This exercise finds the biaxial strain in its plane giving VCl3 (single layer) a mean nearest-neighbour distance of 2.389 Å, within 0.001 Å. All runs are PBE calculations in VASP 6.6.1. Only the settings -1.2, 0, +1.2 and +2.4 % are available for runs.

Starting at -1.2 % gives 2.379 Å. It is known that stretching a crystal usually moves its atoms apart. The value so far is too low, so the next run uses +1.2 %, with a result of 2.389 Å. This falls within the tolerance. The search is complete after two runs.